## Which share of Ge replaced by C yields the wanted maximum zone-centre vibration frequency in Ge (diamond)

Which share of Ge replaced by C gives Ge (diamond) a maximum zone-centre vibration frequency of 772.30 cm⁻¹? A deviation of up to 50.00 cm⁻¹ is accepted. The maximum zone-centre vibration frequency is calculated with PBEsol in VASP. The choice of setting is limited to 0, 37.5, 50, 87.5 and 100 %.

A first calculation at 37.5 % gives 602.31 cm⁻¹. The value is too low, and one point gives no direction. A second run at 87.5 % gives 1202.29 cm⁻¹. The linear estimate from the last two runs is about 52 %. We take 50 %, the nearest available, and obtain 747.00 cm⁻¹. That is within the tolerance, so no further run is needed. Total: three runs.

The following table gathers the runs above in the order made.

| share replaced (%) | max. vibration at Γ (cm⁻¹) |
|---|---|
| 37.5 | 602.31 |
| 87.5 | 1202.29 |
| 50 | 747.00 |